### Tuning the density of Hf2N (rutile) through the biaxial strain in the (001) plane

Aim: find the biaxial strain in the (001) plane at which Hf2N (rutile) has a density of 13.669 g/cm³, within 0.020 g/cm³, using PBEsol in VASP. We can run at 0, +0.75, +1.5 and +2.25 % only.

Starting at +2.25 % gives 13.230 g/cm³. The current result is too low. This points to +0.75 %, because stretching a crystal usually lowers its density, and the run at +0.75 % gives 13.529 g/cm³.

A straight line through the last two runs reaches the target at about +0.05 %. The nearest available setting, 0 %, gives 13.679 g/cm³. This is within tolerance of the target, so the search ends.